**Reaching a target volume per atom in Ga3AsP2O12 (C2) by adjusting the biaxial strain in the (100) plane**

The target is a volume per atom of 13.24 Å³ for Ga3AsP2O12 (C2), with a tolerance of 0.02 Å³. Runs with MACE-MPA-0+D3(BJ) in MACE are made at different values of the biaxial strain in the (100) plane until it is met. Runs can be carried out at -0.8, 0, +0.8 and +1.6 %, and at no other setting.

The first setting tried is 0 %. It gives 13.37 Å³. So far the value is too high. The relevant fact is that stretching a crystal usually gives it more volume. Accordingly, -0.8 % is tried next. Its result is 13.23 Å³. With this value the target is reached within the tolerance. The search is complete. Interpolation between the calculated points gives about -0.743 % for a value of exactly 13.24 Å³.